**SiC (zinc blende): adjusting biaxial strain in the (111) plane to reach a wanted volume per atom**

We want to find the biaxial strain in the (111) plane at which SiC (zinc blende) has a volume per atom of 10.318 Å³, within 0.040 Å³. The runs are done with PBEsol, using Quantum ESPRESSO 7.5. We should keep in mind that runs can only be made at the following settings: -2, -1, 0, +1 and +2 %.

Starting at +1 %, we find 10.518 Å³. The value so far is too high. Since stretching a crystal usually gives it more volume, the next setting should lie on the side this indicates, and so we take -1 %, which gives 10.149 Å³. The straight line through the two most recent results crosses the target close to -0.1 %. So we run at 0 %, the nearest setting, and get 10.332 Å³. With this the target of 10.318 Å³ is reached within the tolerance, and the search ends after three runs.